The transverse speed of sound of Ca3AsBr3 (Pm-3m) depends on the share of Ca replaced by Sr. We look for the share of Ca replaced by Sr at which it equals 2.73 km/s, within 0.02 km/s. All runs use r2SCAN in GPAW. Runs are possible only at the settings 0, 33.3, 66.7 and 100 %.

At 100 %, the calculation gives 2.31 km/s. A first result below the target at the outermost setting leaves only one direction open. The search therefore turns to 66.7 % and finds 2.42 km/s.

That step was in the right direction, but too short. The next run is at 0 %. It yields 2.72 km/s. At 0 % we obtain 2.72 km/s. This lies within the tolerance, so the answer is 0 %. The search used three runs.